**A search for work function among films with (010) faces that contain sulfur**

This search uses PBEsol in the unnamed code to calculate the work function of 11 films with (010) faces that contain sulfur, one at a time, until one comes to 4.35 eV within 0.07 eV. Earlier calculations already give the mean nearest-neighbour distance of each candidate:

```
candidate        crystal structure                    film  mean nearest-neighbour distance (Å)
Hf2V2SO7(010)                    –  13 Å, S at the surface                                1.979
Bi2Sb2Te5S(010)                 Cm                   6.4 Å                                2.796
Pb5S2O8(010)                     –  15 Å, S at the surface                                2.182
Ba3IrSO5(010)                    –  12 Å, S at the surface                                2.151
Cu2GeSe2S(010)                Imm2                  11.5 Å                                2.266
PdSeS(010)                  Pca2_1                  17.1 Å                                2.269
Cu2GeS3(010)                  Imm2                  16.5 Å                                2.216
InS(010)                      Pnnm                  16.0 Å                                2.552
Sc6As2S(010)                  C2/m                   3.7 Å                                2.584
Ti3SeS2(010)                    Cm                   8.2 Å                                2.419
PdSnS(010)                  Pca2_1                  12.2 Å                                2.435
```

The choice is guided by a trend seen earlier for films with (010) faces that contain sulfur: those with a larger mean nearest-neighbour distance tend to have a smaller work function.

The first candidate is Ti3SeS2(010), with a work function of 3.74 eV.

Below target. Next is Cu2GeSe2S(010), chosen for its smaller mean nearest-neighbour distance (2.266 Å), and it gives 4.89 eV.

A straight line through the last two results puts the target at a mean nearest-neighbour distance of about 2.338 Å. Of the crystals left, PdSeS(010) comes nearest, at 2.269 Å, and gives 4.40 eV.

That matches 4.35 eV closely enough, so this crystal is the one.